**Finding the biaxial strain in the (001) plane that gives MgS (rock salt) a desired static permittivity**

Suppose we need the static permittivity of MgS (rock salt) to be 16.2, within 0.1. Calculations with PBEsol in VASP 6.6.1 tell us which biaxial strain in the (001) plane achieves this. Calculations are available only at the following settings: -1.5, -0.75, 0, +0.75 and +1.5 %.

At +0.75 %, the first run gives 15.3. That falls short of the target. To learn which direction helps, we make a second run at -0.75 %, which gives 14.2. Drawing a straight line through the two most recent results, the target lies at roughly +1.98 %. At the nearest setting, +1.5 %, the result is 16.2. With that, the target is met within the tolerance, and the search ends.

Each run mentioned above appears in the table that follows, listed in the sequence in which it was made.

| strain (%) | static relative permittivity |
|---|---|
| 0.75 | 15.3 |
| -0.75 | 14.2 |
| 1.5 | 16.2 |